Searching point defects in crystals that contain tungsten for a wanted change in volume per atom

In this exercise, the change in volume per atom of 11 point defects in crystals that contain tungsten is calculated one at a time with PBE+D3(BJ) in VASP until one comes within 0.090 % of -1.194 %. From earlier calculations, the distance to the site's neighbours is already known for each candidate:

\begin{tabular}{lrrr}
\hline
candidate & crystal structure & defect & mean distance to neighbours (Å) \\
\hline
WTeSe & P-6m2 & Mo-doped, cell of 24 atoms & 2.70 \\
WMoSe2S2 & P-6m2 & 12.5\% As, +1.5\% biaxial strain in the (0001) plane & 2.54 \\
W4Se5S3 & P3m1 & Mo-doped, cell of 36 atoms & 2.52 \\
TaWSe4 & P-6m2 & I-doped, cell of 24 atoms & 2.75 \\
W3MoSe7S & P3m1 & Re-doped, cell of 36 atoms & 2.52 \\
WMo3S8 & P-6m2 & 11.1\% Re & 2.39 \\
WMoSeS3 & P3m1 & Ta-doped, cell of 36 atoms & 2.49 \\
W2SeS3 & R3m & F-doped, cell of 24 atoms & 2.32 \\
W3Se2S4 & P3m1 & I-doped, cell of 36 atoms & 2.79 \\
NbWSeS3 & P3m1 & 16.7\% Br & 2.66 \\
WSeS & Cm & 25\% As & 2.56 \\
\hline
\end{tabular}

In earlier results for point defects in crystals that contain tungsten, crystals with a larger distance to the site's neighbours mostly show a larger change in volume per atom. That is the rule used here to select candidates. As a first candidate, WMo3S8 with 11.1% Re gives -0.402 %. That is too high, so the next candidate should have a smaller distance to the site's neighbours: F-doped W2SeS3, with 2.32 Å. It gives -1.222 %. Here the search ends, since this is the crystal we wanted.